Formation energy across crystals that contain aluminium: finding a suitable candidate

We look among 14 crystals that contain aluminium for one with a formation energy of -0.445 eV/atom, to within 0.060 eV/atom. Each candidate is calculated separately with PBEsol in VASP.

Previous calculations provide the volume per atom for every candidate:

| candidate | structure | volume per atom (Å³) |
|---|---|---|
| YScAlN3 | P2/c | 11.3 |
| Al3Ga3Sb5As | P3m1 | 27.9 |
| Al5Ag2 | R-3m | 16.3 |
| Al2CoCu | I4/mmm | 12.0 |
| Al2In3As3P2 | Cm | 24.9 |
| Al2GaIn2P5 | R3m | 22.3 |
| AlIn5Ag6O12 | P-31m | 14.0 |
| AlCo6Cu | P4/mmm | 10.8 |
| AlHgAsSe | R3m | 25.5 |
| SrAl2PbO6 | R32 | 10.7 |
| Al2Ga2SbAsP2 | C2 | 22.8 |
| Zr2AlN3 | I4/mmm | 10.9 |
| Al3GaSb3As | Pm | 27.5 |
| GaAlN2 | C2 | 10.5 |

We rely on a trend seen earlier for crystals that contain aluminium: where the volume per atom is larger, the formation energy is mostly higher as well. This helps decide which candidate comes next.

The calculation for Al2GaIn2P5, our first candidate, returns -0.363 eV/atom. Since the value is too high, the next choice is Al5Ag2, whose volume per atom of 16.3 Å³ is smaller. It yields -0.037 eV/atom. Al5Ag2 went the wrong way, contrary to the rule of thumb. Clearly the volume per atom does not decide everything here, and we carry on. To bring the value down toward the target, we try a smaller volume per atom. Al2CoCu, at 12.0 Å³, gives -0.411 eV/atom. This crystal falls within the tolerance of the target, so the search ends with it.